# Reaching a target density in ZnSi2SnO6 (C2/c) by adjusting the biaxial strain in the (100) plane

Which biaxial strain in the (100) plane gives ZnSi2SnO6 (C2/c) a density of 4.12 g/cm³, within 0.01 g/cm³? Calculations with r2SCAN, carried out in VASP, settle this. No settings other than 0, +0.75, +1.5 and +2.25 % can be run.

The initial run is made at 0 % and gives 4.20 g/cm³.

So far the value is too high. The relevant fact is that stretching a crystal usually lowers its density. Accordingly, +1.5 % is tried next. Its result is 4.12 g/cm³. This lies within the tolerance of the target, and the search ends.